## Target mean nearest-neighbour distance for Nb2AsP (Imm2): search over strain along [001] under uniaxial stress

The strain along [001] under uniaxial stress is sought at which Nb2AsP (Imm2) has a mean nearest-neighbour distance of 2.568 Å, to within 0.001 Å. The mean nearest-neighbour distance is calculated with PBE using Quantum ESPRESSO. Runs can be performed at -1, 0, +1 and +2 %, and at no other setting.

A first calculation at 0 % gives 2.573 Å. It is known that stretching a crystal usually moves its atoms apart. As the value was too high, the search moved to -1 %, and the result was 2.568 Å. The deviation from the target is within the tolerance. The search therefore ends.